Calculations with MACE-MPA-0, performed in MACE, are used to locate the biaxial strain in the (001) plane at which Al8Si3C3 (Cm) has a volume per atom of 15.10 Å³, within 0.02 Å³. Calculations are available only at the following settings: 0, +1, +2 and +3 %.

An initial run is made at 0 %, and it gives 14.98 Å³. It is well established that stretching a crystal usually gives it more volume. As the current result was too low, the setting +2 % was the sensible next choice, and it returned 15.24 Å³. A straight line through the last two runs reaches the target at about +0.9 %. The nearest available setting is +1 %, which gives 15.11 Å³. The value is acceptably close to 15.10 Å³, and no further runs are required.